**Share of Se replaced by S and the mean nearest-neighbour distance of Ge2SnPbSe4 (Pm)**

The aim was to find the share of Se replaced by S at which the mean nearest-neighbour distance of Ge2SnPbSe4 (Pm) reached 2.57 Å, within 0.01 Å. Each run was an rVV10 calculation in the unnamed plane-wave code. No runs were possible at settings other than 0, 25, 50, 87.5 and 100 %.

At 87.5 %, the first result was 2.55 Å.

Since the result was too low and a single run did not show the direction, 25 % was tried next. The value there was 2.64 Å.

Since the results at 25 % and 87.5 % were on either side of the target, 50 % was tried next and gave 2.57 Å.

The result matched the target of 2.57 Å within the tolerance, and no further runs were made.